This search goes through 8 films with (110) faces that contain niobium to find one with a surface energy of 2.08 J/m², within 0.03 J/m². Candidates are calculated one by one with PBE, using GPAW 26.7.0.

Before choosing, we collect what is already known. Earlier calculations provide the mean nearest-neighbour distance for each candidate:

```
candidate	crystal structure	film	mean nearest-neighbour distance (Å)
NbMn2Al(110)	Heusler	4.2 Å	2.47
HfNbCN(110)	P4/mmm	4.5 Å	2.16
Nb3W(110)	Fm-3m	9.2 Å	2.73
NbNO(110)	I4_1md	9.7 Å	1.89
TiNbGe4(110)	F222	8.7 Å	2.61
Hf2TaNbC4(110)	P4/mmm	6.8 Å	2.22
NbC(110)	zinc blende	8.6 Å	2.04
NbAlRu2(110)	Heusler	4.4 Å	2.53
```

The choice is guided by earlier results for films with (110) faces that contain niobium. In these, the crystals with a larger mean nearest-neighbour distance mostly also have a higher surface energy.

We start with NbNO(110), which gives 1.29 J/m².

Too low. Following the rule of thumb, we pick NbAlRu2(110), with a larger mean nearest-neighbour distance of 2.53 Å. The result is 2.37 J/m².

Too high. Following the rule of thumb, we pick Hf2TaNbC4(110), with a smaller mean nearest-neighbour distance of 2.22 Å. The result is 1.51 J/m².

From the last two results, a straight line points to a mean nearest-neighbour distance near 2.43 Å. NbMn2Al(110) is nearest among those left, with 2.47 Å, and gives 2.16 J/m².

No crystal was found. To see why the search stops, compare two facts. First, the results so far and the search rule require a mean nearest-neighbour distance between 2.22 Å and 2.47 Å. Second, none of the candidates not yet tried lies in that range. The result nearest to the range was 2.16 J/m², for NbMn2Al(110).